## Selection among crystals that contain zirconium by Debye temperature

One of 12 crystals that contain zirconium is to be identified whose Debye temperature comes to 914 K, within 10 K. The candidates are calculated in turn with PET-OMAD-S in UPET. For all candidates the mean atomic mass is available in advance. It is listed below.

```
candidate   structure  mean atomic mass (u)
ZrHf4N5          R-3m                    88
Zr3TaC4         Pm-3m                    63
ZrHf2TiSi4         Pm                    76
ZrTiGe2         P-6m2                    71
Zr2HfN3        I4/mmm                    67
ZrMoN2         P4/mmm                    54
Zr2VB6           R-3m                    33
Zr3Nb2Al3    P6_3/mcm                    68
ZrHfSi2SeS       Imm2                    73
ZrNb2CN2         P3m1                    53
ZrTiC2           C2/m                    41
ZrCo2Si2       I4/mmm                    53
```

Among crystals that contain zirconium, a higher mean atomic mass has mostly gone with a lower Debye temperature in earlier results, and the choice is made accordingly.

Starting with ZrNb2CN2, one obtains 607 K. The result falls short of the target. The next candidate is therefore Zr2VB6, whose mean atomic mass is lower at 33 u. Its result is 918 K. The crystal thus meets the target of 914 K, and no further candidate is examined.